Question: which of 11 crystals of space group P3m1 reaches a Fermi velocity of 4.5 ×10⁵ m/s, within 0.2 ×10⁵ m/s? I answer it one calculation at a time, with HSE06 in the unnamed code. From previous calculations, the candidates have the following volumes per atom:

| candidate | volume per atom (Å³) |
|---|---|
| PdTeSe | 21.916 |
| NbGaN2 | 12.380 |
| NbAlN2 | 11.861 |
| NiAuSnSb | 19.735 |
| WMoN2 | 11.541 |
| NiAuPdSn | 18.131 |
| ZrCuN2 | 11.954 |
| InNiAuSn | 19.574 |
| NbVN2 | 11.557 |
| NiTeSe | 20.530 |
| PtTeSe | 23.196 |

I rely on a trend seen in earlier results for crystals of space group P3m1: a larger volume per atom usually means a higher Fermi velocity. I begin with NiAuSnSb and get a Fermi velocity of 8.9 ×10⁵ m/s. The result is above the target, so the next pick has a smaller volume per atom. That is WMoN2, with 11.541 Å³, and it gives 4.1 ×10⁵ m/s. A straight line through the last two results puts the target at a volume per atom of about 12.224 Å³. Of those left, NbGaN2 comes nearest, at 12.380 Å³. It gives 4.5 ×10⁵ m/s. That matches 4.5 ×10⁵ m/s, so the search ends here.